I tried to determine the biaxial strain in the (010) plane at which TiWO4 (Cmmm) reaches a density of states near the Fermi level of 0.591 states/eV per atom, allowing a deviation of 0.005 states/eV per atom. All runs were done with r2SCAN in the unnamed plane-wave code. My calculations are limited to the settings 0, +1, +2 and +3 %.

My first run, at +3 %, gave 0.689 states/eV per atom.
Since I had started at one end of the range and the result was too high, I could only move in one direction. I chose +2 % next, and it gave 0.651 states/eV per atom.
A straight line through the last two runs reaches the target at about +0.4 %. The nearest setting I could use was 0 %, and it gave 0.592 states/eV per atom.
The result is within the tolerance, which ended the search after three runs.